Searching among crystals of space group P4/mmm for a chosen density

Which of 16 crystals of space group P4/mmm has a density of 5.182 g/cm³, to within 0.400 g/cm³? To find out, the density is calculated for one candidate at a time with PBEsol in the unnamed plane-wave code. The table below gives the mean atomic mass, already known, for each of the candidates.

```
candidate    mean atomic mass (u)
MnFePt6                    160.16
ScRuBi2O6                   66.00
KFeBr4                      69.09
Nb2CoRu                     86.45
Pb2TeSe                    155.24
Mn3BN3                      31.09
Co3Ru2Si5                   51.94
Ta2CN                       96.98
Mg14FeCuO16                 22.36
La2AlNiO6                   45.95
HfCrCN                      64.13
FeCu3                       61.62
Mn2CoPt                     90.97
FeCoNi6                     58.37
MgZr2N3Cl                   40.60
KTlPb2I6                   141.93
```

The choice is guided by what earlier results show for crystals of space group P4/mmm: those with a higher mean atomic mass mostly also have a higher density. The search opens with Nb2CoRu, and the result is 9.720 g/cm³. Too high, so we turn to a lower mean atomic mass, choosing MgZr2N3Cl (40.60 u), which gives 4.982 g/cm³. With that result, the search has found its crystal, after two runs.